### Looking through films that contain sulfur for a set value of electron affinity

Runs with r2SCAN in VASP are made on 12 films that contain sulfur, one candidate at a time, to find one with an electron affinity of 4.234 eV to within 0.080 eV.

The table below gives the band gap of every candidate, taken from earlier calculations.

| candidate | crystal structure | film | band gap (eV) |
|---|---|---|---|
| Cu2SiSeS2(010) | Imm2 | 16.5 Å | 0.58 |
| K2S3(100) | Cmc2_1 | 14.3 Å | 1.67 |
| Li2GePbS4(100) | I-42m | 6.5 Å | 2.28 |
| GaInS3(110) | C2/m | 11.0 Å | 0.49 |
| OsS2(001) | Pa-3 | 5.6 Å | 0.90 |
| CuInS2(110) | I-42d | 7.8 Å | 0.97 |
| K2S(111) | antifluorite | 8.5 Å | 2.51 |
| Pb2SeS(11-20) | R-3m | 8.6 Å | 1.51 |
| HfTiS4(010) | Cmmm | 8.4 Å | 0.67 |
| Li3AlGa2Se3S3(010) | Cm | 11.0 Å | 2.53 |
| Zn2Cd2HgS5(11-20) | R3m | 6.0 Å | 2.25 |
| ZnCd2SeS2(100) | I-4m2 | 6.1 Å | 1.94 |

Among films that contain sulfur, a larger band gap has mostly gone with a smaller electron affinity in earlier results. The search uses this as a guide.

1. We begin with K2S(111). Its electron affinity is calculated as 0.813 eV.
2. Since that is too low, GaInS3(110) is run next for its smaller band gap (0.49 eV). It gives 5.253 eV.
3. A straight line through the last two results puts the target at a band gap of about 0.95 eV. Of those left, CuInS2(110) (0.97 eV) is nearest, and it gives 4.232 eV.

This crystal is the one sought, and the search ends.